The task is to find the biaxial strain in the (100) plane at which ZrTiO4 (Cmmm) has a density of 4.77 g/cm³, within 0.01 g/cm³. I use PBE calculations in VASP 6.6.1 for it. I can run the calculations at -1.6, -0.8, 0, +0.8 and +1.6 % and at no other settings.

The first result, at 0 %, is 4.73 g/cm³.

So far the value comes out too low. I choose -1.6 % next because stretching a crystal usually lowers its density, and it gives 4.85 g/cm³.

Drawing a straight line through the last two results, I expect the target near -0.53 %. I run the nearest available setting, -0.8 %, and get 4.79 g/cm³.

Although 4.77 g/cm³ falls between the results for the neighbouring settings -0.8 % and 0 %, neither of them comes within the tolerance, so the search ends without a match. Of the two, -0.8 % comes closest with 4.79 g/cm³, and interpolating linearly between them puts the target near -0.53 %.

For reference, this table collects every run from the text above, in the order in which I ran them.

| strain (%) | density (g/cm³) |
|---|---|
| 0 | 4.73 |
| -1.6 | 4.85 |
| -0.8 | 4.79 |